Using UPET and PET-MAD-S 1.6, we sought the pressure at which the volume per atom of Zr2TiGeO8 (Cm) comes to 12.76 Å³, with a tolerance of 0.07 Å³. The possible settings are 0, 5, 10, 15 and 20 GPa, and no others.

The first run, at 0 GPa, gives 13.17 Å³. With the value too high and given that pressure lowers the volume per atom, the search continues at 5 GPa: 12.77 Å³. This lies close enough to the target of 12.76 Å³, and the search is complete after two runs.